### Screening crystals of space group P3m1 that contain iodine for a specified mean nearest-neighbour distance

Which of 16 crystals of space group P3m1 that contain iodine has a mean nearest-neighbour distance of 2.5587 Å, within 0.0300 Å? The mean nearest-neighbour distance is calculated with PBE in VASP, one candidate at a time. Known mean atomic mass of the candidates:

\begin{tabular}{lr}
\hline
candidate & mean atomic mass (u) \\
\hline
PdPtPI & 115 \\
Pb2SbI & 166 \\
CoNiPI & 69 \\
MnZnPI & 70 \\
MgZnPI & 62 \\
Pb3As4P2I4 & 115 \\
MnCoPI & 68 \\
Na4PI2N & 49 \\
PdPtAsI & 126 \\
Ca3As4P2I4 & 76 \\
Mg2AsI & 63 \\
PdPtBiI & 159 \\
Cs3BiSbI9 & 134 \\
Sr3As4P2I4 & 87 \\
Ba3As4P2I4 & 99 \\
Mg2PI & 52 \\
\hline
\end{tabular}

Within crystals of space group P3m1 that contain iodine, earlier results show mean atomic mass and mean nearest-neighbour distance mostly rising together, a higher mean atomic mass with a larger mean nearest-neighbour distance. This guides the search. PdPtBiI is calculated first and gives 2.8515 Å. Too high. Next is a crystal with a lower mean atomic mass: PdPtPI, at 115 u. It gives 2.6059 Å. This is too high, so the next candidate has a lower mean atomic mass: Ba3As4P2I4, with 99 u. It gives 2.7294 Å. Contrary to the rule of thumb, the result for Ba3As4P2I4 moved away from the target, which shows that mean atomic mass is not all that counts. A candidate with a lower mean atomic mass should bring the value down. The next one is MnZnPI, whose mean atomic mass is 70 u, and it gives 2.5593 Å. This meets the target within the tolerance, so the search ends here with this crystal.